The target is a maximum zone-centre phonon frequency without LO shift of 724.01 cm⁻¹ within 20.00 cm⁻¹. Candidates are 9 crystals that contain gadolinium, calculated successively with PBE in the unnamed plane-wave code. Each candidate's mean atomic mass is available beforehand:

| candidate | structure | mean atomic mass (u) |
|---|---|---|
| GdCdHgPt | F-43m | 166.33 |
| NaGdO2 | I4_1/amd | 53.06 |
| GdNi2Ge2 | I4/mmm | 83.98 |
| GdYSb2 | R-3m | 122.42 |
| GdGa3O6 | C2/m | 46.24 |
| LaGd3O6 | Pm | 70.67 |
| Gd2AlGaO6 | R-3 | 50.72 |
| GdTaO4 | P2/c | 67.03 |
| GdPd2P2 | I4/mmm | 86.41 |

Among crystals that contain gadolinium, a higher mean atomic mass has mostly gone with a lower maximum zone-centre phonon frequency without LO shift in earlier results, and this guides the search.

1. First, NaGdO2 is calculated: 391.83 cm⁻¹.
2. The value is too low. GdGa3O6, with a lower mean atomic mass (46.24 u), gives 734.29 cm⁻¹.

The search stops here: this is the crystal sought.